### Finding the biaxial strain in the (001) plane for a set volume per atom in CsKH2F4 (I422)

Here, r2SCAN+D4 calculations in VASP 6.6.1 locate the biaxial strain in the (001) plane that gives CsKH2F4 (I422) a volume per atom of 15.90 Å³ to within 0.03 Å³. Runs are possible at -1.5, -0.75, 0, +0.75 and +1.5 % only.

Starting at 0 %, the calculation gives 16.02 Å³.

The value so far is too high. Since stretching a crystal usually gives it more volume, the search moves to −0.75 %, which gives 15.88 Å³. This lies within the tolerance, so the search stops here.